# Searching among films that contain magnesium for a chosen minimum direct gap

Which of 10 films that contain magnesium has a minimum direct gap of 3.332 eV, within 0.100 eV? Calculations with PBE in VASP 6.6.1, one candidate at a time, can find out.

Each candidate's mean nearest-neighbour distance has been calculated before, and the values are listed below.

\begin{tabular}{lrrr}
\hline
candidate & crystal structure & film & mean nearest-neighbour distance (Å) \\
\hline
Mg3Se2S(11-20) & P3m1 & 6.2 Å & 2.4691 \\
Mg3SnPb2Se6(010) & C2/m & 12.4 Å & 2.6966 \\
Mg2ClF3(100) & – & 9 Å, Cl at the surface & 2.0638 \\
MgGeO3(001) & C2/c & 7.7 Å & 1.7960 \\
MgHgS2(11-20) & R3m & 4.1 Å & 2.3966 \\
MgHf2O5(010) & Cmcm & 10.4 Å & 1.9848 \\
MgZn4Te4Se(100) & Imm2 & 8.7 Å & 2.5959 \\
MgSnO3(0001) & R-3 & 19.0 Å & 2.0372 \\
CaMg2Sn2S5(100) & I4/mmm & 4.0 Å & 2.5508 \\
MgCdS2(11-20) & R-3m & 15.2 Å & 2.5667 \\
\hline
\end{tabular}

Previous results offer a hint for films that contain magnesium: where the mean nearest-neighbour distance is larger, the minimum direct gap is mostly smaller.

The search starts with MgHgS2(11-20), which gives 2.613 eV. To bring the value up, a crystal with a smaller mean nearest-neighbour distance is chosen: Mg2ClF3(100), at 2.0638 Å. It gives 3.366 eV. That matches the target of 3.332 eV, so this crystal is the one sought.